We wish to know the biaxial strain in its plane at which the mean nearest-neighbour distance of W2SeS3 (single layer) comes to 2.427 Å, give or take 0.001 Å. Calculations with PBE, carried out in GPAW, will settle the question. We are restricted to the settings -2, -1, 0, +1 and +2 %, since runs are possible at these and at no others.

We begin at 0 % and obtain 2.438 Å. It is known that stretching a crystal usually moves its atoms apart. With the present result too high, that points us towards -2 %, and the calculation there gives 2.426 Å. We are within the tolerance, so the search is complete. If we interpolate between the calculated points, exactly 2.427 Å corresponds to about -1.83 %.